For Al2GaP3 (C222), where does the band gap hit 1.199 eV, to within 0.010 eV, as we vary the biaxial strain in the (010) plane? We find out with LDA in GPAW. The starting point is a set of structures relaxed with PBEsol, a different method from the one behind these results. We're limited here, because the only settings available for a run are -3, -2, -1 and 0 %.

First we try 0 %. That gives 1.473 eV. The first run lay at the limit of the available settings, and its value is too high. Of the settings left, -2 % is taken next. The result is 1.291 eV. Drawing a straight line through the last two points puts the target near -3.0 %, so we go to -3 %, the closest available setting, and get 1.194 eV. At -3 % the result is 1.194 eV, close enough to 1.199 eV, and the search ends after three runs.